# Selection of a crystal by maximum atomic spin moment from films that contain iron

Among 9 films that contain iron, a crystal with a maximum atomic spin moment of 2.64 μB, within 0.02 μB, was sought. Candidates were calculated one after another with LDA in FLEUR MaX-R8.1. The geometries used here came from an earlier relaxation with PBE. The following table gives the density of states near the Fermi level of the candidates, as found in earlier calculations.

| candidate | crystal structure | film | DOS within 0.2 eV of the Fermi level (states/eV per atom) |
|---|---|---|---|
| Fe5Ni(010) | Cmmm | 18.1 Å | 1.316 |
| FeCo(110) | CsCl type | 12.1 Å | 0.768 |
| Fe3Pt(111) | Cu3Au type | 6.5 Å | 1.410 |
| FeCo2(0001) | CdI2 type | 18.5 Å | 1.415 |
| Fe2CoNi(110) | P4/mmm | 8.2 Å | 0.939 |
| Ti2Fe3Co5(010) | – | 10 Å, Ti at the surface | 1.136 |
| Fe2Ni3(111) | – | 10 Å, Fe at the surface | 1.465 |
| Fe2CoCu(110) | Pmmm | 8.3 Å | 1.102 |
| FeNi(110) | P4/mmm | 10.7 Å | 0.963 |

Among films that contain iron, a higher density of states near the Fermi level had mostly gone with a smaller maximum atomic spin moment in earlier results, and the candidates were chosen accordingly. The first candidate was FeCo(110), with a maximum atomic spin moment of 2.81 μB. The value lay above the target. FeNi(110), with a higher density of states near the Fermi level of 0.963 states/eV per atom, was calculated next and gave 2.88 μB. Contrary to the rule of thumb, FeNi(110) gave a result further from the target. The density of states near the Fermi level evidently did not decide everything, and the search continued. Since the value was above the target, the search moved to a higher density of states near the Fermi level with Fe5Ni(010), at 1.316 states/eV per atom, which gave 2.65 μB. This crystal was the one sought, and no further candidates were examined.